Which of 16 crystals of space group P3m1 has an effective electron mass of 0.07 mₑ, within 0.01 mₑ? I calculate the effective electron mass with PBE+D3 in GPAW, one candidate at a time.

Earlier calculations provide the minimum direct gap for each candidate, as follows.

| candidate | minimum direct gap (eV) |
|---|---|
| Ca2CdHgS4 | 0.993 |
| Zn2CdHgS4 | 0.788 |
| GaAlN2 | 2.693 |
| MgZnAsI | 0.428 |
| Ga4Te3S | 0.555 |
| MgZnPI | 0.823 |
| Cd2PbTe3 | 1.183 |
| AlGaTe2 | 0.913 |
| SnSeS | 1.310 |
| Al2InAs3 | 0.779 |
| Zn3CdSe2S2 | 0.807 |
| Al2InP3 | 1.856 |
| Al2InSb3 | 0.622 |
| ZnPbTe2 | 0.983 |
| Be2CdHgS4 | 1.186 |
| InAlN2 | 0.927 |

Earlier results for crystals of space group P3m1 show that those with a larger minimum direct gap mostly have a larger effective electron mass. I used this to choose among the candidates. I start with InAlN2, whose effective electron mass comes out at 0.14 mₑ. Too high, so next comes Al2InSb3 with a smaller minimum direct gap of 0.622 eV, giving 0.05 mₑ. The last two results, joined by a straight line, suggest a minimum direct gap of about 0.690 eV. I take Al2InAs3 (0.779 eV) as the nearest candidate left and get 0.07 mₑ. This is the crystal I was looking for.